**Search over share of Ir replaced by Rh for a target density of states near the Fermi level in Ir (fcc)**

This search looks for the share of Ir replaced by Rh that brings the density of states near the Fermi level of Ir (fcc) to 1.44 states/eV per atom within 0.02 states/eV per atom. All runs use PBE in CP2K. Runs are possible at 0, 25, 50, 75 and 100 % only, so the answer has to be one of these settings.

A first run is made at 75 % and gives 1.32 states/eV per atom.

The result lies below the target. To find out which way to move, the next run is made at 25 %, which gives 1.09 states/eV per atom.

The last step went the wrong way, so the next run is at 100 %, on the other side. It gives 1.45 states/eV per atom.

That result lies close enough to 1.44 states/eV per atom, so no further run is needed.

Interpolation between the runs puts the setting for exactly 1.44 states/eV per atom at about 98.1 %.